Goal: find the pressure at which the lattice parameter c of NbSe2F (Amm2) reaches 9.89 Å, within 0.04 Å. Calculated with PBEsol in VASP 6.6.1. The available settings are 0, 2, 4, 6 and 8 GPa. Nothing in between can be run.

Run 1, at 0 GPa, gives 10.45 Å. The result is too high. From physics, pressure usually shortens the lattice parameters. So the search goes to 4 GPa. It gives 9.91 Å. The result is within the tolerance. The search is finished after two runs.